At which pressure does the lattice parameter a of ZrTiO4 (I4_1md) reach 6.622 Å, within 0.007 Å? Calculations with revTPSS in VASP 6.6.1 answer this. The choice of setting is restricted to 0, 3, 6, 9 and 12 GPa.

The search begins at 3 GPa, giving 6.690 Å. So far the value is too high, and pressure usually shortens the lattice parameters. This points to 6 GPa, which gives 6.655 Å. By a straight line through the last two results, the target lies at about 8.8 GPa. Run at the nearest setting, 9 GPa: 6.622 Å. The result is within the tolerance, so the search stops here, after three runs.